Among 10 sodium-doped crystals, which one has a substitution energy of 12.3 eV, to within 0.2 eV? Each candidate is calculated in turn with r2SCAN+rVV10, using the unnamed plane-wave code.

The table below lists the change in volume per atom of every candidate, taken from earlier calculations.

| candidate | crystal structure | defect | change in volume (%) |
|---|---|---|---|
| ZrO2 | P2_1/c | Na-doped, cell of 24 atoms | 2.0 |
| PtSe2 | CdI2 type | Na-doped, cell of 54 atoms | -1.9 |
| LiO | P6_3/mmc | Na-doped, cell of 72 atoms | 1.7 |
| Hf2Ti5NbSi8 | Pmm2 | Na-doped, cell of 32 atoms | 0.6 |
| ZrS2 | CdI2 type | Na-doped, cell of 27 atoms | -0.4 |
| K2PdCl4 | P4/mmm | Na-doped, cell of 28 atoms | -2.1 |
| MoS2 | P6_3/mmc | Na-doped, cell of 54 atoms | 0.9 |
| BiFeO3 | R3c | Na-doped, cell of 40 atoms | 0.4 |
| SnPb5Te4S2 | Pm | Na-doped, cell of 24 atoms | -1.5 |
| InSe | P-6m2 | Na-doped, cell of 32 atoms | -0.1 |

For sodium-doped crystals, previous calculations suggest that the change in volume per atom and the substitution energy tend to rise together. We choose the next candidate on that basis.

Our first candidate, Na-doped PtSe2, gives 0.9 eV. The value lies below the target, and the next choice is therefore Na-doped ZrO2, with a larger change in volume per atom of 2.0 %. Its result is 12.2 eV. That is within the tolerance, so the search ends here after two runs.